# LaTe (rock salt): choice of biaxial strain in the (111) plane for a target product of resistivity and mean free path

At what biaxial strain in the (111) plane does the product of resistivity and mean free path of LaTe (rock salt) reach 14.8 ×10⁻¹⁶ Ω m², within 0.1 ×10⁻¹⁶ Ω m²? Calculations with PBEsol in VASP 6.6.1 answer this. The settings that can be computed are -4.5, -3, -1.5 and 0 %.

Starting at 0 % gives a value of 13.6 ×10⁻¹⁶ Ω m². The first run sat at the edge of the available settings. It came out too low. Settings on only one side are left to try. The run with -3 % gives 14.4 ×10⁻¹⁶ Ω m². The next setting comes from a straight line through the last two runs, which gives about -4.5 %. The nearest available choice is -4.5 %. The run there gives 14.8 ×10⁻¹⁶ Ω m². This is within the tolerance of the target. The search ends.